Using PET-OMat-S in UPET, the volume per atom of Al2Ga2PN3 (Cm) is calculated at several values of the strain along [001] under uniaxial stress until it comes to 13.185 Å³, within 0.010 Å³. The calculations are limited to -2, -1, 0, +1 and +2 %, and no other settings are possible.

Starting at +1 %, the value comes out as 13.406 Å³. The value so far is too high. Since stretching a crystal usually gives it more volume, the next setting should lie on the side that corrects this, so the next run uses 0 %. It gives 13.336 Å³. A linear estimate through the two latest runs points to about -2.2 %. Taking the nearest setting, -2 %, we obtain 13.188 Å³. The result falls within the tolerance. No further runs are needed.